The aim is an effective electron mass of 2.3 mₑ (within 0.1 mₑ) among 10 crystals of four elements. LDA calculations in VASP 6.6.1 treat one candidate at a time. Prior to these calculations, the geometries were relaxed using PBE.

For each candidate, the band gap from earlier calculations is shown below.

```
candidate,band gap (eV)
ScAlInN3 (P3m1),1.6
Sr2TaInO6 (P4/mmm),0.7
SrCaSn2O6 (P4/mmm),1.1
Ta2SbAsO8 (Pnn2),2.8
Al3GaIn2N6 (P3m1),1.0
Ba4Zr5PbO15 (Cmmm),3.1
MgAlInO4 (R3m),2.4
K4VSbO6 (P3),1.7
K2SrSnCl6 (P4/mmm),1.6
ZrSiN2O (Cc),3.2
```

For crystals of four elements, earlier results show that a larger band gap mostly goes with a larger effective electron mass. This trend guides the choice of the next candidate.

1. Starting with Sr2TaInO6 yields 0.4 mₑ.
2. Since the value is too low, Ba4Zr5PbO15 is tried next, having a larger band gap of 3.1 eV. It yields 0.5 mₑ.
3. Next is ZrSiN2O, whose band gap of 3.2 eV is larger. Its result is 2.3 mₑ.

Matching the target of 2.3 mₑ, this crystal is the one sought, found after three runs.